This part records a search among 12 crystals of three elements for a maximum atomic spin moment of 1.203 μB, within 0.040 μB. Each candidate was calculated on its own with r2SCAN+rVV10 in VASP. All structures come from an earlier relaxation with PBE+D3(BJ), and I used them as they were.

Each candidate's density of states near the Fermi level is known from earlier calculations and is given in the following table.

```
candidate,structure,DOS within 0.2 eV of the Fermi level (states/eV per atom)
VSnSe4,P-3m1,0.440
VGaTe4,P-6m2,0.640
VBiSe4,P3m1,0.767
Fe4Te3Se,P4mm,0.558
VBiS4,P-6m2,0.531
VTeSe,P-6m2,0.312
VBiSe4,P-6m2,0.433
Hf2VS6,C2/m,0.274
VBiTe4,P-6m2,0.470
NbFeS4,P-6m2,0.596
Hf2MoS6,C2/m,0.255
VReSe4,P-6m2,0.532
```

The choice of candidates follows earlier results for crystals of three elements: there, those whose density of states near the Fermi level is higher mostly have a maximum atomic spin moment that is larger as well.

First I calculated VBiSe4 (P-6m2) and got 1.269 μB. Since the result was too high, the next candidate needed a lower density of states near the Fermi level. I chose VTeSe, with 0.312 states/eV per atom, and got 1.227 μB. Since this result is within the tolerance, I stopped here. This is the crystal the search was for.